Adjusting biaxial strain in the (0001) plane to obtain a given mean nearest-neighbour distance for LiMg7 (P-6m2)

The aim is to find, by calculation with PET-MAD-S 1.6 in UPET, the biaxial strain in the (0001) plane for which the mean nearest-neighbour distance of LiMg7 (P-6m2) equals 3.133 Å within 0.002 Å. Calculations are available at -1.5, -1, -0.5 and 0 % and at no other settings.

At 0 %, the starting point, the result is 3.144 Å. So far the result is too high. It is known that stretching a crystal usually moves its atoms apart, and this points the search toward −1 %. The value there is 3.117 Å. A linear estimate from the last two results puts the target near −0.41 %. The closest setting that can be used is −0.5 %, where the result is 3.132 Å. Since this falls within the tolerance, the search is complete.